Tuning the in-plane stress of SiC5 (P3m1) through the biaxial strain in the (0001) plane

The aim is to find the biaxial strain in the (0001) plane at which the in-plane stress of SiC5 (P3m1) equals −9.9 GPa to within 1.0 GPa. I use PBEsol calculations carried out with VASP 6.6.1. I could only run calculations at -1.5, -0.75, +0.75 and +1.5 %, so the answer is restricted to these settings.

The initial run at +0.75 % gives a value of 5.8 GPa. At this point my result was too high. It is known that more stretching needs more tensile stress, so the next setting I chose was −0.75 %, and it yielded −6.2 GPa. A straight line through the last two runs reaches the target at about −1.21 %. The nearest available setting is −1.5 %, which gives −12.8 GPa. No setting met the target. The target of −9.9 GPa lies between the results for −1.5 % and −0.75 %, which are neighbouring settings, but neither result is within the tolerance. The closest is −1.5 %, with −12.8 GPa. A linear interpolation between the two suggests the target would be reached at about −1.17 %.